### Targeting a specified in-plane stress in MgZn7O8 (C2/m) through control of biaxial strain in the (001) plane

This search seeks the biaxial strain in the (001) plane for which MgZn7O8 (C2/m) has an in-plane stress of 2.66 GPa, with a tolerance of 0.30 GPa. Each run is a PBEsol calculation performed in VASP. Calculations are available only at the following settings: -1, -0.5, +0.5 and +1 %.

The first run, at +0.5 %, gives 1.32 GPa.

The result up to this point is too low. Given that more stretching needs more tensile stress, the setting +1 % is examined next. It gives 2.56 GPa. This is within the tolerance around the target, and no further runs are needed. The search required two runs in total.